This search looks for the biaxial strain in the (001) plane that gives ZrSiGe2O8 (Cmmm) a mean nearest-neighbour distance of 1.8919 Å, within 0.0006 Å. All runs use rigid-ion Morse in LAMMPS. Calculations can be done for -1.6, -0.8, 0, +0.8 and +1.6 % and for no other settings.

First setting 0 %. The value comes out as 1.8894 Å. Stretching a crystal usually moves its atoms apart. The value so far is too low. So +0.8 % is tried next. It gives 1.8908 Å.

Drawing a straight line through the two latest runs points to about +1.43 %. So the next run is at +1.6 %, which gives 1.8922 Å. The target was 1.8919 Å. This result is within the tolerance. No further runs are needed.